### Tuning the volume per atom of CsPH2O4 (P2_1/m) by biaxial strain in the (001) plane

Calculations with PBE in VASP 6.6.1 are used to find the biaxial strain in the (001) plane that brings the volume per atom of CsPH2O4 (P2_1/m) to 15.219 Å³, within 0.030 Å³. Calculations can be done at -1.5, -0.75, 0, +0.75 and +1.5 % and at no other setting.

The first value, obtained at 0 %, is 15.356 Å³. It is known that stretching a crystal usually gives it more volume. With the current value too high, the search continues at -1.5 %, which yields 15.098 Å³. The last two runs, joined by a straight line, point to about -0.80 %. At -0.75 %, the nearest setting available, the result is 15.225 Å³. With this value the target of 15.219 Å³ is met, and no further run is needed.